### Finding the share of O replaced by S that gives LaCO (C2/m) a chosen volume per atom

Our target is a volume per atom of 21.18 Å³ for LaCO (C2/m), within 0.30 Å³. We vary the share of O replaced by S and calculate each setting with r2SCAN in the unnamed code. We treat the settings as a discrete list: 0, 25, 50, 75 and 100 %. A run at any value outside this list is not possible.

At 25 %, our first run yields 19.22 Å³. Too low. With only one run we lack a direction, so we calculate at 50 % and find 21.11 Å³. That value lies close enough to the target, 21.18 Å³, and we stop after two runs.